This entry determines, by calculations with PBEsol in VASP, the strain along [001] under uniaxial stress that brings the volume per atom of Sr2NiWO6 (I4/m) to 12.132 Å³ within 0.008 Å³. Results can be obtained at -2, -1, 0, +1 and +2 % and at no other setting.

At 0 %, the starting point, the result is 12.043 Å³. Given that stretching a crystal usually gives it more volume, a value that is too low points towards +2 %. The run at that setting gives 12.129 Å³. That result lies within the tolerance, and the search is complete.